Which biaxial strain in the (0001) plane gives the wanted strain normal to the plane for Ga2TeSe (P6_3mc)

Target: a strain normal to the plane of 0.69 % for Ga2TeSe (P6_3mc), within 0.20 %. I vary the biaxial strain in the (0001) plane and calculate with PBE+D3(BJ), using GPAW. Runs are possible at -3, -1.5, +1.5 and +3 % only.

The first run, at −3 %, gives 1.61 %.

So far the result is too high. I know that a crystal that is stretched in a plane usually gets thinner across it. That points to −1.5 %, and there I got 0.83 %.

That meets the target of 0.69 %, and I end the search.